The task is to find the pressure at which HfRh3 (Cu3Au type) has a density of states near the Fermi level of 0.784 states/eV per atom. A deviation of 0.005 states/eV per atom is allowed. Each run is a calculation with PBEsol, done in GPAW 26.7.0. The runs can be done at 0, 5, 10, 15 and 20 GPa. No other settings are possible.

First, a run at 0 GPa. This gives 0.882 states/eV per atom.

Since the first run sits at the end of the range and gives a value that is too high, only one direction is open. We try 5 GPa. This gives 0.854 states/eV per atom.

This is closer, but the target is not yet reached. We go further, to 15 GPa. There we get 0.806 states/eV per atom.

Draw a straight line through the last two results. It meets the target near 19.6 GPa. We run at 20 GPa, the closest setting. The result is 0.785 states/eV per atom.

This is within the tolerance, so the search ends.